Which of the crystals of space group P3m1 has the wanted maximum zone-centre phonon frequency without LO shift?

This search covers 12 crystals of space group P3m1. The target is a maximum zone-centre phonon frequency without LO shift of 677 cm⁻¹, within 20 cm⁻¹. We run PET-MAD-S 1.6 in UPET for one candidate at a time. We already know the volume per atom of every candidate from earlier calculations:

```
candidate   volume per atom (Å³)
NaPdPtSb                   20.59
Si7Ge2Sn7                  26.62
InAuSb2                    31.84
HfMoCN                     10.83
Pb2SbI                     41.24
Zn3Te2Se                   26.57
MgZn2Cd3S6                 22.93
HgPb5Te3S3                 38.67
GaBP2                      15.73
TiWN                       12.01
InTlN2                     16.53
Si5Sn                      22.36
```

Among crystals of space group P3m1, the maximum zone-centre phonon frequency without LO shift is mostly lower where the volume per atom is larger. This is known from earlier results. We choose candidates with it in mind. First we calculate Si5Sn. Its maximum zone-centre phonon frequency without LO shift is 495 cm⁻¹. The value is below the target. So the next crystal should have a smaller volume per atom. TiWN has 12.01 Å³, and it gives 565 cm⁻¹. This is too low. So we pick a crystal with a smaller volume per atom: HfMoCN, with 10.83 Å³. It gives 690 cm⁻¹. This value is close enough to 677 cm⁻¹. We have found our crystal.